Using WC in PySCF, we calculate the maximum atomic spin moment of 13 crystals of two elements one by one until one comes within 0.300 μB of 2.500 μB. All geometries were relaxed with PBEsol beforehand. For each candidate, the density of states near the Fermi level is already known from earlier calculations:

| candidate | DOS within 0.2 eV of the Fermi level (states/eV per atom) |
|---|---|
| MoP (zinc blende) | 1.1 |
| NdB6 (Pm-3m) | 0.6 |
| GdPt2 (cubic Laves) | 0.4 |
| CoSi (CsCl type) | 0.8 |
| CoCu (WC type) | 0.9 |
| CePt (CsCl type) | 3.1 |
| Ru3Si (Fm-3m) | 1.3 |
| FeCo (R-3m) | 1.0 |
| HfCu (CsCl type) | 1.2 |
| GdP (rock salt) | 0.1 |
| GdCo5 (P6/mmm) | 1.5 |
| TiCu (CsCl type) | 0.8 |
| FeB (Pnma) | 0.8 |

Among crystals of two elements, a higher density of states near the Fermi level has mostly gone together with a smaller maximum atomic spin moment in earlier results, which helps guide the choice here.

1. Our first calculation is for GdP. The result is 7.069 μB.
2. The result is above the target, so we move to a higher density of states near the Fermi level and try Ru3Si, at 1.3 states/eV per atom. It gives 1.077 μB.
3. Drawing a straight line through the last two points, the target should be near a density of states near the Fermi level of 1.0 states/eV per atom. We take FeCo (1.0 states/eV per atom), the nearest one left, and get 2.549 μB.

The result falls inside the tolerance, so this crystal is the one we were after.